Goal: among 12 crystals that contain sulfur, find one with a density of 6.421 g/cm³ (tolerance 0.200 g/cm³). Each candidate is calculated separately in VASP at the PBE level.

Already available for all candidates is the mean atomic mass:

```
candidate  structure  mean atomic mass (u)
CsHfS2         P-6m2                 93.88
Zn3SeS2        I-4m2                 56.54
Mg4S           Pm-3m                 25.86
In2SiS          P2_1                 72.45
Sn3Se2S         Cmcm                 91.02
MgCd3S4        P-43m                 61.22
Mg3S2           Pmmm                 27.41
SrLi2GaS4      I-42m                 37.43
PtS2        P6_3/mmc                 86.40
MgBe2SO2        P3m1                 17.73
Mg2BeS3         I4mm                 25.63
In2GeS2       I4/mmm                 73.28
```

Guide for the choice: in earlier results for crystals that contain sulfur, mean atomic mass and density mostly rise together.

For In2SiS, taken first, the density is 4.292 g/cm³. The result is below target. Next comes Sn3Se2S, whose mean atomic mass is higher at 91.02 u, and it gives 5.604 g/cm³. To bring the value up, CsHfS2 is chosen (mean atomic mass 93.88 u, higher). Result: 6.309 g/cm³. Match found. The search ends with this crystal.